### Which biaxial strain in the (110) plane brings the volume per atom of BAs (zinc blende) to its target value

Using GFN1-xTB in tblite 0.8.0, we searched for the biaxial strain in the (110) plane that brings the volume per atom of BAs (zinc blende) to 12.823 Å³, with a tolerance of 0.040 Å³. Only the settings -1.2, 0, +1.2 and +2.4 % were available for runs, and no values between them have been computed.

The search opened with a run at 0 %, which gave 13.059 Å³. The value obtained so far was too high, and since stretching a crystal usually gives it more volume, the search moved to −1.2 %, which gave 12.808 Å³. This lies within the tolerance, so the search ended here after two runs.